Calculations with r2SCAN+D3(BJ) in GPAW are used to identify which of 13 crystals that contain germanium has a band gap of 2.383 eV, within 0.090 eV. The candidates are treated one at a time. The crystal structures used here had previously been relaxed with r2SCAN.

The table below lists the candidates together with their mean atomic masses, which are already known.

```
candidate  structure  mean atomic mass (u)
NaAgGeS3        P2_1                    50
Si3GeO8         Fmm2                    24
Ge3Sn5            Cm                   101
GeSn       NiAs type                    96
Ge3C           P-4m2                    57
LiAgGeS3        P2_1                    47
GeO2          rutile                    35
CsGeIBr2      P4/mmm                    98
SrZn2Ge2      I4/mmm                    73
KAgGeS3         P2_1                    53
SiGe3          P-4m2                    61
Si2GeSn5          Cm                    90
BaGe2      CdI2 type                    94
```

The choice is guided by earlier results for crystals that contain germanium, in which those with a higher mean atomic mass mostly have a smaller band gap. The first crystal calculated is Si2GeSn5, with the result 0.000 eV. With the value too low, KAgGeS3 is chosen next for its lower mean atomic mass of 53 u. Its result is 2.349 eV. This crystal is the one looked for, and no further candidates need to be examined.